Goal: find which of 13 films with (11-20) faces has an ionisation energy of 4.942 eV, within 0.090 eV. The ionisation energy is calculated for one candidate at a time with PBE in VASP 6.6.1. From earlier calculations, band gap for each candidate is as follows.

```
candidate,crystal structure,film,band gap (eV)
Hg2TeSe(11-20),P3m1,6.9 Å,1.0
Al2O3(11-20),R-3c,7.2 Å,3.2
Ga2O3(11-20),R-3,7.6 Å,2.0
MgCd2O3(11-20),P3m1,7.0 Å,1.1
HgCdTe2(11-20),R3m,4.7 Å,1.5
Cd2TeSe(11-20),P3m1,9.1 Å,1.5
GaInN2(11-20),P3m1,6.8 Å,0.9
Zn2SeS(11-20),R3m,3.9 Å,2.6
AlGaBiSb(11-20),R3m,4.5 Å,1.0
Al3InP4(11-20),P3m1,4.0 Å,2.2
MgScGaO4(11-20),R3m,8.3 Å,3.0
NaYbS2(11-20),R-3m,5.9 Å,1.8
SiPbC2(11-20),P6_3mc,5.1 Å,0.3
```

The choice follows earlier results for films with (11-20) faces: those with a larger band gap mostly have a higher ionisation energy as well.

A first calculation for Cd2TeSe(11-20) gives 5.590 eV. That is too high, so the next candidate should have a smaller band gap: GaInN2(11-20), with 0.9 eV, which gives 5.500 eV. Since the value is too high, SiPbC2(11-20) is tried next for its smaller band gap of 0.3 eV. It gives 4.469 eV. Target 4.942 eV not reached. The rule behind the search and the results to date point to a band gap between 0.3 eV and 0.9 eV. No untried candidate lies there. The closest result came from SiPbC2(11-20), with 4.469 eV.